This search goes through 8 single layers to find an energy above the bulk of 0.33 J/m², within 0.01 J/m². One candidate is calculated at a time, using PBEsol+D3 in GPAW.

The mean nearest-neighbour distance of each candidate is known from earlier calculations:

```
candidate,mean nearest-neighbour distance (Å)
GaTlTeSe,2.63
SnSeS,2.62
BiSbTe2Se,2.95
GaInS2,2.43
Al2SeS,2.38
Ga2TeSe,2.49
GaTe,2.54
SnSe2,2.70
```

Earlier results for single layers show that those with a larger mean nearest-neighbour distance mostly have a higher energy above the bulk. This guides the choice of the next candidate. GaTlTeSe is calculated first. The result is 0.41 J/m². Too high. The search moves to a smaller mean nearest-neighbour distance and takes GaInS2 (2.43 Å). Its result is 0.31 J/m². Joining the last two results by a straight line suggests a mean nearest-neighbour distance of about 2.47 Å. Ga2TeSe, at 2.49 Å, is the nearest remaining candidate and gives 0.33 J/m². That matches the target of 0.33 J/m², so this is the crystal sought. The search stops here.